### Selecting from crystals of space group C2/m by band gap

Among 11 crystals of space group C2/m, we look for a band gap of 4.41 eV, within 0.20 eV. The band gap of each candidate is calculated in turn, with GLLB-SC in GPAW 26.7.0. Keep in mind that the structures were not relaxed with the same method: the relaxation was done with PBEsol.

We do know one thing in advance: the mean atomic mass of each candidate, listed below.

| candidate | mean atomic mass (u) |
|---|---|
| In2O3 | 56 |
| Zn3Bi2S2Cl8 | 64 |
| K2MgHfO4 | 43 |
| RuOs3P8 | 77 |
| Zn3Sb2S2Cl8 | 52 |
| Pb4TeSe2S | 143 |
| SnPb4Te5 | 159 |
| Mg3CdF8 | 28 |
| Ga2O3 | 37 |
| ZnSiO3 | 28 |
| Zn3As2S2Cl8 | 46 |

Among crystals of space group C2/m, a higher mean atomic mass has mostly gone with a smaller band gap in earlier results. This tells us where to look first. For Pb4TeSe2S, our first candidate, the calculation gives 0.97 eV. That is too low, so we turn to a crystal with a lower mean atomic mass: RuOs3P8, with 77 u. It gives 1.14 eV. Since we are below the target, we move to a lower mean atomic mass. The candidate is ZnSiO3 (28 u), and it gives 5.24 eV. From the last two results, a straight line suggests a mean atomic mass of roughly 38 u. Among the candidates still open, Ga2O3 is closest with 37 u. It gives 4.55 eV. This crystal meets the target of 4.41 eV within the tolerance, so it is the one we were looking for. The search took four runs.